At which pressure does the lattice parameter b of TiGe2O6 (C222) reach 9.6958 Å, within 0.0200 Å? PBEsol calculations in VASP answer this. The answer is limited to the computed settings, which are 0, 2.5, 5 and 7.5 GPa.

Starting at 5 GPa, the run gives 9.5286 Å. The value so far is too low. Since pressure usually shortens the lattice parameters, the next run uses 0 GPa, which gives 9.7350 Å. Between 0 GPa and 5 GPa lies the target. At 2.5 GPa, the result is 9.6334 Å. Settings 0 GPa and 2.5 GPa are adjacent and their results enclose the target of 9.6958 Å. Neither lies within the tolerance, so the search ends without a match. The nearest result is 9.7350 Å, from 0 GPa. Interpolating linearly gives about 1.0 GPa.